This section describes a search: at which biaxial strain in the (0001) plane does the volume per atom of Nb2BiSbS4 (P-3m1) come to 22.24 Å³, within 0.04 Å³? The calculations were done with PBE, using CP2K 2026.2. The choice is limited to -1, -0.5, 0, +0.5 and +1 %. Runs at other settings are not possible.

Our starting point is +0.5 %, which gives 22.12 Å³. The result so far is too low, and stretching a crystal usually gives it more volume. On that basis the search continues with +1 %, which returns 22.31 Å³. Neither +0.5 % nor +1 % gives a result within the tolerance, although the target of 22.24 Å³ lies between them and they are adjacent among the available settings. The closer of the two is +1 %, with 22.31 Å³. Drawing a straight line between their results gives an estimate of about +0.82 % for the target.